Calculations with PBE in VASP 6.6.1 are carried out at several values of the strain along [010] under uniaxial stress until the density of Sr2HfTiO6 (Amm2) lies within 0.005 g/cm³ of 6.220 g/cm³. Runs can be performed only at -3, -2, -1 and 0 %.

The first calculation, at 0 %, yields 6.156 g/cm³.

The search has so far produced a value that is too low. Because stretching a crystal usually lowers its density, it proceeds to -1 %, where the result is 6.188 g/cm³.

From the last two runs, a linear estimate puts the target at about -2.0 %. At -2 %, the nearest setting to this, the result is 6.219 g/cm³.

This falls within the tolerance of the target, so the search ends.